This section records a search among 11 crystals that contain niobium for one with a formation energy of -0.4688 eV/atom, within 0.0900 eV/atom. Each candidate was calculated in turn with PBEsol in GPAW 26.7.0. For all candidates, the mean atomic mass was known beforehand. It is listed here.

```
candidate,structure,mean atomic mass (u)
SrNbO3,P4/mbm,45.70
NbW4C5,P-6m2,88.83
TaNbP8,P4/mmm,52.16
NbZnAu6,P4/mmm,167.51
NbCrS4,Cmmm,45.52
TaNbSbAs2P,Cm,96.07
NbVCr2O8,Pmmm,31.32
TiNb3Al12,Im-3m,40.65
Ta3NbAl12,Im-3m,59.97
ZrTi2NbGe4,P2/m,71.30
NbW4,R-3m,165.65
```

Among crystals that contain niobium, earlier results show that those with a higher mean atomic mass mostly have a higher formation energy. I used this to guide the choice.

The first candidate is NbW4C5, and its formation energy comes out as -0.2452 eV/atom.

Since the result is too high, the next candidate has a lower mean atomic mass. I chose ZrTi2NbGe4 (71.30 u), which gives -0.5049 eV/atom.

So this is the crystal that the search was meant to find, reached after two runs.